Which pressure gives Cu5Au5Sn2 (P2) a lattice parameter c of 7.356 Å, within 0.008 Å? Runs with SevenNet-l3i5 in SevenNet 0.13.0 settle it. Calculations can be done at 0, 2.5, 5, 7.5 and 10 GPa and at no other setting.

The first run, at 2.5 GPa, gives 7.404 Å. The current value is too high. It is known that pressure usually shortens the lattice parameters. This points to 7.5 GPa, and the run there gives 7.321 Å. A linear estimate from the last two runs puts the target near 5.4 GPa. The closest setting, 5 GPa, gives 7.360 Å. That result is close enough to 7.356 Å. The search stops after three runs.